The question for Ta2O5 (Cmmm) is which biaxial strain in the (001) plane puts its band gap at 2.552 eV, allowing 0.007 eV either way. We find out with SCAN calculations in VASP. The crystal structures had been relaxed with PBE before these calculations. Only the settings -3, -1.5, 0, +1.5 and +3 % were available for the calculations.

We start at 0 %, which gives 2.524 eV. Since the value is too low and one run leaves the direction open, we add a run at −3 %, giving 2.579 eV.

The straight line through the last two points meets the target at roughly −1.5 %. At −1.5 %, the closest available setting, the result is 2.554 eV. With this result inside the tolerance, we can stop the search.

The table below lists all the runs described above, in the order in which they were made.

\begin{tabular}{lr}
\hline
strain (\%) & band gap (eV) \\
\hline
0 & 2.524 \\
-3 & 2.579 \\
-1.5 & 2.554 \\
\hline
\end{tabular}